Finding the pressure that gives ScZnInO4 (R3m) the wanted volume per atom

Using CP2K with PBE, I searched for the pressure at which the volume per atom of ScZnInO4 (R3m) comes to 12.812 Å³, within 0.030 Å³. The settings we could run are 0, 2, 4 and 8 GPa. Nothing in between was computed.

The first calculation, at 2 GPa, gives 12.962 Å³.

Pressure lowers the volume per atom. Given that the value is too high, 4 GPa is the sensible next setting, and it gives 12.794 Å³.

That meets the target of 12.812 Å³ within the tolerance. The search is finished.